**Finding the biaxial strain in the (100) plane at which In2SiGeO7 (Cm) reaches a set minimum direct gap**

At which biaxial strain in the (100) plane does the minimum direct gap of In2SiGeO7 (Cm) come to 2.473 eV? The tolerance is 0.007 eV. Runs are done with PBEsol in VASP. Calculations can be done for -1.6, -0.8, 0, +0.8 and +1.6 % and for no other settings.

The first run is at +1.6 %. It gives 2.389 eV.

Run one was at an extreme setting. The value was below the target. Only one direction is left to search. 0 % was tried next. Result: 2.472 eV.

Done. 0 %, with 2.472 eV. Total: two runs.